We search for the share of As replaced by P that brings the lattice parameter b of RbCd4As3 (R-3m) to 4.5083 Å, with a tolerance of 0.0090 Å. Each run uses PBE in SIESTA. The calculations can be set up for the following settings and no others: 0, 16.7, 50, 83.3 and 100 %.

The search begins at 100 %, with a result of 4.4187 Å. The first result, taken at an end of the range, was too low. This leaves only one direction open. Running with 83.3 % gives 4.4337 Å. A straight line through the last two points hits the target at about 0 %. At 0 %, the closest available, we obtain 4.5669 Å. The last two runs define a line that meets the target near 37 %. Running at 50 %, the nearest setting, gives 4.4905 Å. The target lies between the results at 0 % and 50 %, so the next run is at 16.7 %. It gives 4.5363 Å. Between the neighbouring settings 16.7 % and 50 % the result passes the target of 4.5083 Å, yet neither falls within the tolerance. The closer one is 50 %, at 4.4905 Å. By linear interpolation the target would be reached at about 37 %.